**Choice of the biaxial strain in the (110) plane for a given density of LaCuSeO (P4/nmm)**

This section finds the biaxial strain in the (110) plane that gives LaCuSeO (P4/nmm) a density of 7.05 g/cm³. The tolerance is 0.01 g/cm³. AM05 calculations in SIESTA are used. The available settings are -1.5, -1, -0.5 and 0 %. No other settings can be run.

First run: 0 %, giving 6.96 g/cm³. So far the value is too low. We know that stretching a crystal usually lowers its density. The search therefore moves to −0.5 % and obtains 7.00 g/cm³. A straight line through the last two runs reaches the target at about −1.12 %. The nearest available setting is −1 %. It gives 7.05 g/cm³. This lies within the tolerance. The search stops here, after three runs.